Cd2SeS (P3m1) and biaxial strain in the (11-20) plane: a step-by-step search for a wanted maximum zone-centre phonon frequency without LO shift

In this example we want to find the biaxial strain in the (11-20) plane at which the maximum zone-centre phonon frequency without LO shift of Cd2SeS (P3m1) comes to 352 cm⁻¹, within 1 cm⁻¹. We answer this with calculations using Stillinger-Weber in LAMMPS. Only -1.5, 0, +1.5 and +3 % are available as settings for the runs, and any answer must be chosen from among them.

A first run at 0 % gives us 363 cm⁻¹.

That lies above the target, and one run alone cannot tell us the direction. A second run at +3 % gives 352 cm⁻¹.

The result lies within the tolerance, which means the search is finished. Reaching 352 cm⁻¹ took two runs.